The task: find the biaxial strain in the plane normal to [001] at which BP (P6_422) has a volume per atom of 10.83 Å³, within 0.01 Å³. We use PBE in the unnamed plane-wave code for each run. The calculations can be done at -2.07, -1.06, -0.15, 0 and +4.01 %. No other settings are available.

At 0 %, the first run gives 10.86 Å³.

With the value too high, we look to what we know: stretching a crystal usually gives it more volume. This points to -1.06 %, which gives 10.67 Å³.

Draw a straight line through the last two results. It hits the target near -0.17 %. We run at -0.15 %, the closest setting we have, and get 10.83 Å³.

This is close enough to the target of 10.83 Å³, and we stop after three runs.

For reference, the table collects every run described so far. They appear in the order they were made.

```
strain (%)  volume per atom (Å³)
0                          10.86
-1.06                      10.67
-0.15                      10.83
```